We screen 9 crystals of two elements for an effective hole mass of 0.65 mₑ, within 0.07 mₑ, calculating one candidate after another with PBE in FLEUR MaX-R8.1. The calculations use structures relaxed with PBEsol. Earlier calculations give the minimum direct gap of each candidate, listed below.

```
candidate,structure,minimum direct gap (eV)
Li3As,P6/mmm,1.236
Mg3As2,P-3m1,0.968
CdF2,fluorite,3.607
Si2Ge,Imma,0.944
CdSe,zinc blende,0.600
Li3N,P6_3/mmc,2.200
PbBr2,rutile,2.672
HgTe,P3_221,0.584
CsF,rock salt,5.754
```

Among crystals of two elements, a larger minimum direct gap has mostly gone with a larger effective hole mass in earlier results. The search uses this as a guide.

CsF comes first and gives 1.87 mₑ. To lower the result, CdF2 is chosen for its smaller minimum direct gap of 3.607 eV. It gives 2.75 mₑ. The result for CdF2 runs against the rule of thumb and away from the target, showing that more than the minimum direct gap counts. The search goes on. Since the value exceeds the target, HgTe follows, with a smaller minimum direct gap (0.584 eV) and a result of 0.64 mₑ. The result meets the target of 0.65 mₑ within tolerance, and the search ends with this crystal after three runs.